# Selecting from crystals of space group Imm2 by longitudinal speed of sound

The search covers 8 crystals of space group Imm2 and seeks a longitudinal speed of sound of 4.329 km/s, within 0.200 km/s, using r2SCAN in the unnamed plane-wave code for one candidate after another. The table below lists the mean nearest-neighbour distance for each candidate, taken from earlier calculations.

| candidate | mean nearest-neighbour distance (Å) |
|---|---|
| Cs3Rb2Ca2As3 | 3.435 |
| VMoN2 | 2.112 |
| Ga5AsP3N | 2.271 |
| VWN2 | 2.112 |
| Al3As2P | 2.403 |
| ZnHg2Te3 | 2.714 |
| ScGa2N3 | 1.972 |
| Ga2InN3 | 1.977 |

For crystals of space group Imm2, earlier results link a larger mean nearest-neighbour distance to a lower longitudinal speed of sound in most cases. The choice of the next candidate follows this trend.

The first result, for VWN2, is 7.802 km/s.

The result exceeds the target. The search moves to a larger mean nearest-neighbour distance and takes ZnHg2Te3 (2.714 Å), which gives 3.019 km/s.

A linear estimate from the last two results places the target near a mean nearest-neighbour distance of 2.549 Å. The closest candidate left is Al3As2P, at 2.403 Å, which yields 6.610 km/s.

The search ends without a match. The results so far and the rule that guides the search place the wanted crystal at a mean nearest-neighbour distance between 2.403 Å and 2.714 Å, but no untried candidate falls in that range. The closest result belongs to ZnHg2Te3, at 3.019 km/s.